Selection of a crystal with a given maximum zone-centre phonon frequency without LO shift from crystals of space group I4/mcm

Sought is a crystal among 10 crystals of space group I4/mcm whose maximum zone-centre phonon frequency without LO shift is 308.2 cm⁻¹ (within 30.0 cm⁻¹). Candidates are calculated one after the other with PET-OMat-S, using UPET 0.3.1.

Values of volume per atom, known for each candidate from previous calculations, are summarised in the following table.

```
candidate	volume per atom (Å³)
MgMnO3	9.908
KPb2Br5	33.892
Fe5GeB2	10.122
AgAuI2	28.527
KGe2Br5	32.569
Th2Ag	28.270
Th2In	30.795
BePbS2	19.567
Fe5SnB2	11.415
MnZnO3	10.010
```

Among crystals of space group I4/mcm, a larger volume per atom has mostly been found together with a lower maximum zone-centre phonon frequency without LO shift in earlier results. The choice of the next candidate was guided by this. A first calculation for MgMnO3 yields 790.1 cm⁻¹. The value lies above the target, and a candidate with a larger volume per atom is taken: Th2Ag (28.270 Å³), which gives 150.7 cm⁻¹. Since the value is too low, a smaller volume per atom is looked for. BePbS2 (19.567 Å³) is chosen and gives 477.2 cm⁻¹. Search outcome: no match. According to the guiding rule and the values computed so far, the wanted crystal should have a volume per atom in the range 19.567 Å³ to 28.270 Å³. No candidate left untested falls within this range. The closest value, 150.7 cm⁻¹, was given by Th2Ag.